The aim is a density of 4.540 g/cm³ for Si3Ge5Sn2 (I-4m2), within 0.010 g/cm³. The biaxial strain in the (100) plane required is searched for with WC in SIESTA. No settings other than -1.5, 0, +1.5 and +3 % were considered in the runs.

At -1.5 %, the first run yields 4.739 g/cm³. The result is too high, and stretching a crystal usually lowers its density. The next setting is therefore 0 %, for which 4.644 g/cm³ is obtained. Linear estimation from the last two results gives about +1.6 %. At +1.5 %, the nearest setting available, 4.542 g/cm³ is obtained. The target is thus met within the tolerance after three runs.

The runs are summarised in the following table, in the order in which they were carried out.

| strain (%) | density (g/cm³) |
|---|---|
| -1.5 | 4.739 |
| 0 | 4.644 |
| 1.5 | 4.542 |